Calculations with PBEsol, performed in VASP 6.6.1, are used to find the biaxial strain in the (001) plane that brings the band gap of MgSiN2 (I-42d) to 3.361 eV within 0.009 eV. The set of settings for which runs are possible is limited to -2.4, -1.2, 0, +1.2 and +2.4 %.

The search is started at -2.4 %, which yields 3.305 eV.

Since the value at the extreme setting used first was too low, the search was continued on the only remaining side, with -1.2 %. A value of 3.319 eV was obtained.

The straight line through the two latest values crosses the target at roughly +2.4 %. Accordingly, +2.4 % is chosen as the nearest available setting, and 3.484 eV is obtained.

Assuming a linear dependence between the last two points, the target would be reached at about -0.3 %. At 0 %, the nearest setting available, 3.358 eV is obtained.

The target value, 3.361 eV, is thus reached within the tolerance, and the search was stopped.